# Finding a wanted formation energy among crystals of space group C2/m

I sought, among 11 crystals of space group C2/m, a crystal with a formation energy of -0.6102 eV/atom within 0.0800 eV/atom. The formation energy was computed with PBEsol in VASP, one candidate at a time.

The following table summarises the mean nearest-neighbour distance of each candidate, taken from calculations carried out earlier.

| candidate | mean nearest-neighbour distance (Å) |
|---|---|
| Hf2TaNb2C5 | 2.238 |
| Ca2HfPtO6 | 2.094 |
| NbNO | 1.928 |
| Pb7Te6Se | 3.163 |
| ZrTaC2 | 2.236 |
| Sc9AlIn2N12 | 2.200 |
| Mg3Te2Se | 2.831 |
| LiInCo2O4 | 2.065 |
| Y2AlSi2Sn | 2.771 |
| WGe2O5 | 1.881 |
| Sr2HfTiO6 | 2.084 |

To choose among the candidates, I rely on a trend seen in earlier results for crystals of space group C2/m: where the mean nearest-neighbour distance is larger, the formation energy is mostly higher as well.

1. I began with NbNO, for which the formation energy comes out as -1.8443 eV/atom.
2. As the value is too low, I went on to Hf2TaNb2C5, whose mean nearest-neighbour distance of 2.238 Å is larger. The calculation gives -0.8292 eV/atom.
3. Too low. The next choice is therefore Y2AlSi2Sn, with a larger mean nearest-neighbour distance of 2.771 Å. Its result is -0.6020 eV/atom.

With this, I have found the crystal sought. The search took three runs.